### Matching a required electron affinity within a set of films with (100) faces that contain sulfur

Calculations with r2SCAN in VASP were run on one candidate at a time to find which of 11 films with (100) faces that contain sulfur had an electron affinity of 4.07 eV, within 0.10 eV. All structures used here had been relaxed beforehand with PBEsol.

Earlier calculations had already given band gap for every candidate. These values are listed below.

```json
[
  {"candidate": "RbAuS(100)", "crystal structure": "Cmcm", "film": "16.5 Å", "band gap (eV)": 2.268},
  {"candidate": "Y3P3S2O10(100)", "crystal structure": "–", "film": "10 Å, S at the surface", "band gap (eV)": 3.277},
  {"candidate": "MgHg2Te2S(100)", "crystal structure": "Imm2", "film": "8.9 Å", "band gap (eV)": 0.890},
  {"candidate": "Sn2SeS(100)", "crystal structure": "Pmn2_1", "film": "4.1 Å", "band gap (eV)": 1.109},
  {"candidate": "ZnCd4Se2S3(100)", "crystal structure": "Imm2", "film": "8.2 Å", "band gap (eV)": 2.135},
  {"candidate": "Hf5S2O8(100)", "crystal structure": "–", "film": "12 Å, S at the surface", "band gap (eV)": 1.873},
  {"candidate": "Mg3TeSeS(100)", "crystal structure": "Imm2", "film": "6.4 Å", "band gap (eV)": 2.683},
  {"candidate": "Ag2GeS3(100)", "crystal structure": "Cmc2_1", "film": "17.5 Å", "band gap (eV)": 1.254},
  {"candidate": "HfSnS4(100)", "crystal structure": "P2_1", "film": "18.6 Å", "band gap (eV)": 0.831},
  {"candidate": "SnPb2S3(100)", "crystal structure": "Immm", "film": "8.3 Å", "band gap (eV)": 1.252},
  {"candidate": "PdSeS(100)", "crystal structure": "Pca2_1", "film": "5.8 Å", "band gap (eV)": 0.852}
]
```

Candidates were picked using a trend seen in earlier results for films with (100) faces that contain sulfur, where those with a larger band gap mostly showed a smaller electron affinity. The first calculation, for Y3P3S2O10(100), gave 2.46 eV. The value was too low. The search moved to a smaller band gap with ZnCd4Se2S3(100) (2.135 eV), which gave 4.04 eV. This crystal was within the tolerance of the target, and the search ended after two runs.